## Finding the biaxial strain in the (001) plane that gives SiO2 (C2) the wanted density

The question is simple to state: what biaxial strain in the (001) plane gives SiO2 (C2) a density of 2.011 g/cm³, to within 0.007 g/cm³? Calculations with Vashishta in LAMMPS 22 Jul 2025 provide the answer. The settings at which I am able to carry out runs are -4.5, -3, -1.5 and 0 %.

A run at 0 % comes first, and it yields 1.968 g/cm³. My result is too low at this point. Since stretching a crystal usually lowers its density, the next setting should be -1.5 %. It gives 2.011 g/cm³. This is within the tolerance, so the search ends here.